### Crystals that contain indium: selection by volume per atom

This report covers a search among 11 crystals that contain indium for a volume per atom of 24.28 Å³ within 0.60 Å³. Each candidate is calculated separately with MACE-MPA-0 in MACE 0.3.16. Values of mean atomic mass, available for all candidates, are given in the following table.

```
candidate          mean atomic mass (u)
Al3Ga2InAs6 (Pm)                   65.4
InCu3O2 (Pmma)                     56.2
LiInPb2O6 (P-31m)                  63.2
RbInPdO3 (Imm2)                    59.1
Ga4InBN6 (P3m1)                    40.7
InB3O6 (C2)                        24.3
AlIn2As2P (Imm2)                   72.9
AlGa2InP2N2 (Pm)                   46.4
ScAlIn2N4 (P2/m)                   44.7
SrAl2InAs (P3m1)                   66.3
InAu4P (F-43m)                    155.6
```

In earlier results for crystals that contain indium, mean atomic masses and volumes per atom mostly moved in the same direction: a higher mean atomic mass, a larger volume per atom. This trend guides the selection here. Starting with LiInPb2O6, the calculated volume per atom is 13.52 Å³. The value falls short of the target. Next is AlIn2As2P, which has a higher mean atomic mass (72.9 u). Result: 26.19 Å³. A straight line through the two latest points meets the target near a mean atomic mass of 71.4 u, so SrAl2InAs (66.3 u) is chosen. Result: 26.38 Å³. SrAl2InAs deviates from the expected trend: its value moved away from the target. Mean atomic mass alone does not determine the outcome. Continuing. Since the result is above target, Al3Ga2InAs6 is chosen for its lower mean atomic mass of 65.4 u. It gives 24.43 Å³. The search ends here with this crystal. Total: four runs.